# Finding a crystal with a given formation energy among crystals of space group C2

Among 11 crystals of space group C2, we looked for one with a formation energy of −1.9932 eV/atom, allowing 0.1000 eV/atom, and evaluated the candidates one by one with MACE-MPA-0 in MACE 0.3.16.

From earlier calculations, the candidates have the following values of mean nearest-neighbour distance.

| candidate | mean nearest-neighbour distance (Å) |
|---|---|
| Lu2Y2S3O3 | 2.28 |
| Ti5NbC2N2 | 2.10 |
| Na4SiCO6 | 1.74 |
| Li2TaNbO6 | 2.00 |
| Ge5Sn2Pb3 | 2.69 |
| GaTlTeSe | 2.72 |
| SrCdAg4O4 | 2.14 |
| NaAl2Ag3B2S8 | 2.15 |
| Li4AlGa3O8 | 1.86 |
| Au10SnBi | 2.92 |
| GaAuGeTe2Se2 | 2.53 |

The choice is guided by earlier results for crystals of space group C2, in which a larger mean nearest-neighbour distance mostly came with a higher formation energy.

The first candidate is NaAl2Ag3B2S8, whose formation energy comes out as −0.5944 eV/atom. This is too high, so we turned to a crystal with a smaller mean nearest-neighbour distance: Na4SiCO6, whose mean nearest-neighbour distance is 1.74 Å, gives −2.0208 eV/atom. With this the target of −1.9932 eV/atom is met within the tolerance, and this crystal is the answer.